Selection of a crystal by ionisation energy from films with (010) faces

The aim is to find which of 14 films with (010) faces has an ionisation energy of 6.321 eV, within 0.080 eV. The ionisation energy is calculated with rev-vdW-DF2 in CP2K, one candidate at a time. All structures had been relaxed with r2SCAN before these calculations. From earlier calculations, the candidates have the following band gaps.

| candidate | crystal structure | film | band gap (eV) |
|---|---|---|---|
| BaTiAg2S4(010) | I222 | 7.0 Å | 1.2 |
| LiInSe2(010) | Pna2_1 | 8.4 Å | 1.8 |
| AlGa3PN3(010) | Cm | 5.0 Å | 1.3 |
| ScAl5N6(010) | C2/m | 8.8 Å | 0.8 |
| GaIn2AsP2(010) | Imm2 | 18.4 Å | 0.6 |
| Sr3As4(010) | Fdd2 | 13.3 Å | 0.7 |
| RuPSe(010) | P2_1/c | 5.9 Å | 0.2 |
| GaAlN2(010) | Cm | 6.3 Å | 2.3 |
| MgSiN2(010) | Pna2_1 | 9.7 Å | 2.9 |
| Al2GaAsP2(010) | Imm2 | 5.9 Å | 0.4 |
| Al4GaSb5(010) | Imm2 | 10.9 Å | 0.6 |
| Sc3In2N5(010) | Immm | 4.5 Å | 1.4 |
| TaTlS3(010) | Pnma | 5.2 Å | 1.3 |
| Y2Si2O7(010) | P2_1/c | 5.4 Å | 3.6 |

Among films with (010) faces, a larger band gap has mostly gone with a higher ionisation energy in earlier results. The search uses this as a guide.

AlGa3PN3(010) comes first and gives 5.551 eV. Since the value falls short of the target, GaAlN2(010) follows, with a larger band gap (2.3 eV) and a result of 6.017 eV. Linear estimation from the last two results suggests a band gap near 3.0 eV. Among the remaining crystals, MgSiN2(010) with 2.9 eV is closest and gives 5.742 eV. The result for MgSiN2(010) moved away from the target, against the rule of thumb, so the band gap does not decide alone. The search continues. To raise the result, Y2Si2O7(010) is chosen for its larger band gap of 3.6 eV. It gives 6.323 eV. Y2Si2O7(010) meets the target with 6.323 eV, after four runs.